**Selection from crystals of space group Cm by minimum optical phonon frequency**

Among 9 crystals of space group Cm, a crystal with a minimum optical phonon frequency of 92 cm⁻¹ within 3 cm⁻¹ is sought. The candidates are calculated one after another with PET-OMat-S in UPET 0.3.1.

Values of the bulk modulus are available from earlier calculations for all candidates and are collected in the table below.

```
candidate    bulk modulus (GPa)
AlGa5N6                  171.57
Si10GeC                   90.38
Nb3AlC2N2                244.91
Ta3SbN4O4                208.96
CaCu2SnSe3S               48.93
Sc2FeSbO6                 54.45
SiGe3Sn2                  51.08
AlInBAs3                  70.99
YInN2                    149.97
```

Earlier results for crystals of space group Cm show that those with a higher bulk modulus mostly have a higher minimum optical phonon frequency. This trend was used to guide the choice of candidates.

The search is begun with AlInBAs3, giving 70 cm⁻¹.

To raise the result, a crystal with a higher bulk modulus is selected: YInN2 (149.97 GPa). Its calculation yields 93 cm⁻¹.

This crystal is therefore the one that was sought, and the search was concluded after two runs.